The search described below seeks the strain along [010] under uniaxial stress at which Si2GeN4 (P2_1/m) has an effective hole mass of 1.07 mₑ, within 0.01 mₑ, with every run done with PBEsol in GPAW 26.7.0. Runs are available at -1, 0, +1 and +2 % and at no other settings, which means the setting in question can only be one of these.

Starting at +2 %, the calculation gives 1.05 mₑ. The first run sat at one end of the available settings, and its value came out too low. That left settings on one side only, so the search moved to 0 %, which gave 1.10 mₑ. Drawing a straight line through the two most recent points puts the target at roughly +1.2 %, and the run at +1 %, the nearest available setting, yields 1.07 mₑ. The result is within the tolerance of the target, which concludes the search.